**Searching over pressure for a target volume per atom in ScAl3O6 (P-3m1)**

Here we search for one setting. What pressure brings the volume per atom of ScAl3O6 (P-3m1) to 9.372 Å³? We accept any result within 0.020 Å³. The runs use LAMMPS with rigid-ion Morse. We can only run the calculation at a fixed set of settings. These are 0, 4, 8 and 12 GPa.

Run one, at 0 GPa, gives 9.536 Å³. Physics tells us that pressure lowers the volume per atom. The value is too high, so we step to 4 GPa. The result is 9.382 Å³. That is within the tolerance, so the search ends.